# A search among crystals with the cubic perovskite structure for a crystal with a given elastic constant C44

Among 9 crystals with the cubic perovskite structure, we seek one whose elastic constant C44 equals 86 GPa within 4 GPa, evaluating the candidates one after another with PET-MAD-S 1.6 in UPET.

For each candidate, the mean nearest-neighbour distance has already been calculated, and these values are collected in the following table.

```
candidate	mean nearest-neighbour distance (Å)
BaTiO3	2.16
CaTiO3	2.08
KPtF3	2.34
CsPbF3	2.62
CsPbI3	3.44
BaZrO3	2.28
SrTiO3	2.11
CsPbBr3	3.21
KBaF3	2.52
```

Previous results for crystals with the cubic perovskite structure suggest that their elastic constant C44 mostly falls as the mean nearest-neighbour distance rises, being lower where the mean nearest-neighbour distance is larger. This relation guided which candidates were tried.

The first candidate is SrTiO3, whose elastic constant C44 comes out as 114 GPa. To bring the result down, we choose a crystal with a larger mean nearest-neighbour distance, KPtF3 at 2.34 Å, which gives 6 GPa. The straight line through the last two points reaches the target at a mean nearest-neighbour distance near 2.17 Å, and BaTiO3, whose mean nearest-neighbour distance of 2.16 Å is closest among those left, yields 126 GPa. A straight line through the last two results puts the target at a mean nearest-neighbour distance of about 2.22 Å. Of the remaining candidates, BaZrO3 comes closest (2.28 Å), and it gives 87 GPa. That places it within the tolerance, and the search concludes after four runs.